Which of 11 crystals of two elements had a minimum direct gap of 2.31 eV, within 0.30 eV? To find out, we calculated the minimum direct gap of one candidate at a time, using LDA in GPAW. As a first step, done beforehand, the crystal structures had been relaxed with r2SCAN. The mean atomic mass of each candidate was known beforehand and is listed below.

```
candidate    structure  mean atomic mass (u)
SnO2              Pbca                 50.24
Ge3N4             P31c                 39.13
Ga3Os         P4_2/mnm                 99.85
MgF2            rutile                 20.77
MgSe       zinc blende                 51.64
Si7Ge               Pm                 33.65
SiGe             P-6m2                 50.36
ZrO2          fluorite                 41.07
SiO2          P6_3/mmc                 20.03
SnS2             I-42d                 60.94
CdSe       zinc blende                 95.69
```

Among crystals of two elements, a higher mean atomic mass had mostly gone together with a smaller minimum direct gap in earlier results. This pattern helped us decide which candidate to try.

As the first candidate we took SiGe. The result was 0.49 eV.

Since the value was too low, the next candidate needed a lower mean atomic mass. We took Ge3N4 (39.13 u), which gave 2.33 eV.

Its result fell within the tolerance of the target, and we ended the search after two runs.